This search looks for the share of Sc replaced by Al that brings the lattice parameter a of Sc3InO6 (R3) to 5.01 Å, to within 0.02 Å, using SevenNet-l3i5 calculations in SevenNet 0.13.0. The set of permitted settings is limited to 0, 33.3, 66.7 and 100 %.

At 33.3 %, the first run yields 5.27 Å. The result lies above the target. To find the direction, a second run at 0 % is needed, and it gives 5.42 Å. The linear estimate from the last two runs is about 91 %. The run at 100 %, the closest available setting, gives 5.00 Å. This value is close enough to the target, and the search stops here.